Effective electron mass of WMo3O12 (Pm) as a function of biaxial strain in the (001) plane

At what biaxial strain in the (001) plane does the effective electron mass of WMo3O12 (Pm) come to 0.98 mₑ, within 0.01 mₑ? To answer this, we carried out LDA calculations with SIESTA. Before these calculations, the structures were relaxed with a different method, rVV10. The setting can take only the values 0, +0.5, +1 and +1.5 %, and no other values were available for the calculations.

Starting at 0 %, we obtain 0.91 mₑ. Because the first run was made at an extreme setting and its value came out too low, the search can move in one direction only. With +0.5 %, the result is 0.98 mₑ. With this, the target of 0.98 mₑ is met within the tolerance, and the search is finished after two runs.